At which pressure does the minimum direct gap of TiWO5 (Pmn2_1) reach 1.072 eV, within 0.010 eV? This is answered by calculations with PBEsol in the unnamed plane-wave code. The possible settings for a run are limited to 0, 5, 10 and 15 GPa, so the answer has to be found among these values.

Run 1 is made at 0 GPa. It gives 1.487 eV. The value obtained at the extreme setting used first is too high. This leaves only the settings on one side to be examined, beginning with 10 GPa, for which the calculation gives 1.107 eV. The last step was not yet far enough. The next setting, 15 GPa, lies beyond it and gives 1.072 eV. The result lies close enough to the target of 1.072 eV, and the search stops after three runs.